Controlling the density of CeFeCoGe2 (I-4m2) with the biaxial strain in the (001) plane

Using UPET with PET-OMat-S, we search for the biaxial strain in the (001) plane at which the density of CeFeCoGe2 (I-4m2) equals 7.99 g/cm³ to within 0.02 g/cm³. Only the following settings can be computed: -1, 0, +1 and +2 %.

A first run at 0 % gives a value of 8.05 g/cm³.

The result is too high. Physics helps with the next choice here: stretching a crystal usually lowers its density. Following this, we move to +1 %, which gives 7.96 g/cm³.

The search ends without a matching setting. The settings 0 % and +1 % are neighbours, and the target of 7.99 g/cm³ lies between their results, but neither result falls within the tolerance. The closer of the two is +1 %, with 7.96 g/cm³. A straight line between the two results would reach the target at about +0.7 %.